From 11 crystals that contain cadmium, a crystal with a minimum direct gap of 1.4 eV, within 0.1 eV, was sought. Each candidate was calculated individually with LDA in SIESTA 5.4.2.

The table below gives the formation energy for each candidate, as obtained in previous calculations.

| candidate | structure | formation energy (eV/atom) |
|---|---|---|
| Be3CdO4 | Pm | -2.3762 |
| ZnCd3Te3Se | R3m | -0.3195 |
| MgCdTe2 | Pmc2_1 | -0.5521 |
| Cd2HgF6 | Immm | -2.2180 |
| CdSiO3 | R-3 | -2.5015 |
| Zn2Cd4Te3Se3 | P3m1 | -0.3282 |
| CdPbS2 | Cm | -0.6652 |
| MgCdTe2 | I-42d | -0.5543 |
| Cd4Pb2SeS5 | P3m1 | -0.5528 |
| Cd6SeS5 | P3m1 | -0.6811 |
| CdZnS2 | R3m | -0.7642 |

The choice was guided by earlier results for crystals that contain cadmium, in which a higher formation energy mostly went with a smaller minimum direct gap. The search began with Zn2Cd4Te3Se3, which gave 0.2 eV. As the last result was too low, the search moved to a lower formation energy and took Cd2HgF6 (-2.2180 eV/atom), giving 2.1 eV. The result was too high, so a crystal with a higher formation energy was chosen next: CdZnS2, with a formation energy of -0.7642 eV/atom. It gave 1.5 eV. The crystal CdZnS2 met the target with 1.5 eV, after three runs.